For NiPt (P3m1), runs with MEAM in LAMMPS 22 Jul 2025 search for the biaxial strain in the (11-20) plane that brings the strain normal to the plane to −1.5 %, within 0.2 %. Sampling is restricted to -1.6, -0.8, +0.8 and +1.6 %, with nothing in between.

At −1.6 %, the first run gives 1.8 %.

So far the result is too high. Because a crystal that is stretched in a plane usually gets thinner across it, the search turns to +0.8 %. The run there gives −0.8 %.

Following a straight line through the last two runs leads to about +1.45 %. At +1.6 %, nearest to that, the result is −1.4 %.

The target of −1.5 % is met within the tolerance, and the search is complete after three runs.